We searched for the strain along [11-20] under uniaxial stress at which LaCuO2 (R-3m) had a minimum direct gap of 2.635 eV, allowing a deviation of 0.006 eV. All runs used r2SCAN in the unnamed plane-wave code. We could only run calculations at 0, +1, +2 and +3 %, so we limited the search to these settings.

We started at 0 % and got 2.751 eV. We had started at one end of the range, and the result there was already too high. Because no setting lay further out on that side, the search could only continue in the other direction. The next run used +2 % and returned 2.675 eV. A straight line through the last two runs reached the target at about +3.1 %. The nearest setting available was +3 %, which gave 2.636 eV. That result fell within the tolerance of the target, and we ended the search after three runs.